Here we search 8 crystals that contain tin for a band gap of 1.9 eV, allowing 0.1 eV. The calculations use RPBE in VASP 6.6.1 and treat one candidate at a time. All structures had first been relaxed with PBEsol, and the calculations were then done on those structures. For every candidate the mean atomic mass is known in advance, as listed below.

| candidate | structure | mean atomic mass (u) |
|---|---|---|
| SiGe3Sn4O16 | Immm | 41 |
| Si3Ge8Sn6C3 | Pm | 71 |
| SiGeSn | Ima2 | 73 |
| ZnCdSnO4 | Pmc2_1 | 51 |
| Sn2Sb2O7 | Fd-3m | 54 |
| AuSn4 | Ccce | 134 |
| TiSiGeSnO8 | Imm2 | 33 |
| SnO2 | Pa-3 | 50 |

To choose among the candidates, we use a trend seen in earlier results for crystals that contain tin: those with a higher mean atomic mass mostly show a smaller band gap.

The calculation for Si3Ge8Sn6C3 comes first and gives 0.0 eV. This is too low, so we turn to a crystal with a lower mean atomic mass: SiGe3Sn4O16, whose mean atomic mass is 41 u. It gives 1.3 eV. We are below the target, and a crystal with a lower mean atomic mass comes next: TiSiGeSnO8, at 33 u. Its result is 1.9 eV. So TiSiGeSnO8 is the crystal we were looking for, with a value of 1.9 eV. It took three runs to find it.